Tuning the minimum direct gap of BaSrTi2O6 (Fm-3m) by biaxial strain in the (001) plane

Calculations with PBEsol, carried out in VASP 6.6.1, are used to find the biaxial strain in the (001) plane at which BaSrTi2O6 (Fm-3m) has a minimum direct gap of 1.787 eV, to within 0.006 eV. At settings other than 0, +0.5, +1 and +1.5 %, no runs could be done.

The first run, at 0 %, gives 1.800 eV.

At the outermost setting the first result exceeds the target. The remaining candidates all lie on one side of it, so +0.5 % follows, with the result 1.770 eV.

No available setting meets the tolerance. The target of 1.787 eV lies between the results for the neighbouring settings 0 % and +0.5 %, of which 0 % comes closer, at 1.800 eV. A straight line through the two results reaches the target near +0.22 %.